### Finding the biaxial strain in the (001) plane that gives Co2Pt3Si10 (I4/mmm) the density we want

I searched for the biaxial strain in the (001) plane at which the density of Co2Pt3Si10 (I4/mmm) is 7.364 g/cm³, give or take 0.010 g/cm³, using SevenNet-l3i5 in SevenNet 0.13.0. Runs are possible at -2.4, -1.2, 0, +1.2 and +2.4 % and at no setting in between.

I started at 0 %, which gave 7.464 g/cm³. With the current value too high, and given that stretching a crystal usually lowers its density, the sensible next step was +2.4 %. It produced 7.363 g/cm³. That was close enough, so the search ended after two runs. Exactly 7.364 g/cm³ should lie at about +2.38 %, interpolating between the runs.